## Finding the pressure at which Ta (bcc) reaches a set Drude plasma energy

This search looks for the pressure that gives Ta (bcc) a Drude plasma energy of 9.5 eV, within 0.1 eV. All runs use PBE in GPAW. The available settings are 0, 5, 10 and 20 GPa. No others can be run.

At 0 GPa, the first calculation gives 8.7 eV.

An extreme setting was used for the first run. The value it gave was too low. The search can only move one way from there. 5 GPa came next. It gave 9.0 eV.

Drawing a straight line through the two latest runs points to about 13.3 GPa. So the next run is at 10 GPa, which gives 9.2 eV.

The last two points on a straight line give about 17.5 GPa for the target. The run goes to 20 GPa, the nearest option, and gives 9.6 eV.

This is within the tolerance. The search ends here.